Which of the crystals of space group R-3m that contain aluminium has the wanted density

Find which of 11 crystals of space group R-3m that contain aluminium has a density within 0.20 g/cm³ of 3.15 g/cm³. Each candidate is calculated in turn, using PBE in Quantum ESPRESSO 7.5. Known values of mean atomic mass for the candidates:

| candidate | mean atomic mass (u) |
|---|---|
| Al2SbP | 51.67 |
| Al3Ni2 | 39.67 |
| Al2Co3Cu3 | 52.68 |
| Al4Co | 33.37 |
| TaAlC2 | 57.99 |
| TiAl4 | 31.16 |
| Al2Cu3Ag3 | 71.03 |
| Nb3Al4C6 | 35.29 |
| LiAlF4 | 18.32 |
| Al4Ni | 33.32 |
| Sc3Al2N5 | 25.89 |

In earlier results for crystals of space group R-3m that contain aluminium, the mean atomic mass and density mostly rise together, a higher mean atomic mass going with a higher density. This shapes the choice.

1. Starting with Sc3Al2N5, the calculated density is 4.18 g/cm³.
2. The value is too high. Moving to a lower mean atomic mass, LiAlF4 (18.32 u) gives 3.06 g/cm³.

We have found the crystal matching 3.15 g/cm³, after two runs.